The task is to find, among 11 crystals of space group I-4m2, a crystal with a minimum direct gap of 1.38 eV, give or take 0.10 eV. Calculations with r2SCAN, carried out in VASP, are made for one candidate after another. The structures used here were not relaxed with the same method but had been relaxed beforehand with PBEsol. For each candidate, the mean atomic mass is known in advance, as shown in the following table.

| candidate | mean atomic mass (u) |
|---|---|
| Ga4InSb3As2 | 90.88 |
| Al7SbAs6 | 54.30 |
| MgZn2O3 | 33.84 |
| LiBeAgS2 | 37.59 |
| Al3In2As5 | 68.52 |
| MgZn2S3 | 41.87 |
| Al2InB5N8 | 20.93 |
| Ga5SbAs4 | 77.01 |
| MgZn2Se3 | 65.33 |
| Zn5TeSe4 | 77.04 |
| SnSiO4 | 35.13 |

Earlier results for crystals of space group I-4m2 show that those with a higher mean atomic mass mostly have a smaller minimum direct gap. This trend guides the choice of which candidate to try next. The search begins with Ga5SbAs4, which yields 0.58 eV. The result falls short of the target. We therefore choose MgZn2Se3, with its lower mean atomic mass of 65.33 u, and the calculation gives 2.29 eV. Drawing a straight line through the two latest results, we expect the target near a mean atomic mass of 71.55 u. The closest remaining candidate is Al3In2As5 (68.52 u), which yields 1.43 eV. With that, the search is over, since this crystal matches the target within the tolerance after three runs.